Among 10 crystals of three elements, we search for one whose volume per atom is 12.42 Å³ within 0.50 Å³. The candidates are calculated one by one with PBE, using VASP 6.6.1.

The table below lists the mean atomic mass of each candidate, which is already known.

| candidate | structure | mean atomic mass (u) |
|---|---|---|
| AlGa4N5 | Cm | 37.59 |
| Si5Ge4C | I-4m2 | 44.30 |
| LuV4P2 | P4_2/mnm | 62.96 |
| ZrMnO3 | R-3 | 38.83 |
| Sc2InFe2 | P4/mbm | 63.28 |
| CoGeSn | Pbca | 83.42 |
| Ta3SbO10 | P4mm | 58.90 |
| LaLuS3 | P3m1 | 82.01 |
| Si5Sn2C | Cm | 48.73 |
| Sm4InFe | F-43m | 128.68 |

Earlier results suggest a useful rule for crystals of three elements: those with a higher mean atomic mass mostly have a larger volume per atom. The search followed this rule.

First we calculate AlGa4N5 and obtain 11.54 Å³.

Since the value is too low, the next choice is Si5Ge4C, with a higher mean atomic mass of 44.30 u. Its result is 19.18 Å³.

The next candidate is chosen with a straight line through the last two results, which meets the target at a mean atomic mass of about 38.36 u. This is closest to ZrMnO3 (38.83 u), which gives 12.44 Å³.

With 12.44 Å³, ZrMnO3 is within tolerance, so it is the answer. In total we needed three runs.